This search looks among 8 films with (100) faces that contain germanium for one whose electron affinity is 3.16 eV within 0.03 eV, calculating candidates one by one with HSEsol in VASP. All structures had previously been relaxed with PBEsol, a different method from the one used for the properties.

Values of the band gap from earlier calculations are available for all candidates and appear in the table that follows.

```json
[
  {"candidate": "Si3GeSn2(100)", "crystal structure": "I-4m2", "film": "8.3 Å, H-capped", "band gap (eV)": 1.49},
  {"candidate": "TiGeO4(100)", "crystal structure": "Pmn2_1", "film": "8.7 Å", "band gap (eV)": 3.85},
  {"candidate": "Sc2GeTe2Se2(100)", "crystal structure": "Imm2", "film": "8.4 Å", "band gap (eV)": 1.00},
  {"candidate": "Si5Ge(100)", "crystal structure": "Imm2", "film": "5.8 Å, H-capped", "band gap (eV)": 2.14},
  {"candidate": "SiGe(100)", "crystal structure": "Pmma", "film": "7.9 Å, H-capped", "band gap (eV)": 1.85},
  {"candidate": "Ca2ZrGeB2P2(100)", "crystal structure": "–", "film": "8 Å, Zr at the surface", "band gap (eV)": 0.45},
  {"candidate": "SiGeSn(100)", "crystal structure": "C2/m", "film": "6.2 Å, H-capped", "band gap (eV)": 1.70},
  {"candidate": "SiGeO4(100)", "crystal structure": "P-42_1m", "film": "4.3 Å", "band gap (eV)": 4.98}
]
```

The choice of candidates was guided by earlier results for films with (100) faces that contain germanium, in which a larger band gap mostly came with a larger electron affinity.

For the first candidate, TiGeO4(100), the calculation gives 3.84 eV. Since the result lies above the target, we turn to a crystal with a smaller band gap, namely Si5Ge(100) (2.14 eV), which yields 3.13 eV. Its value matches the target of 3.16 eV within the tolerance, so this crystal is the one the search was looking for.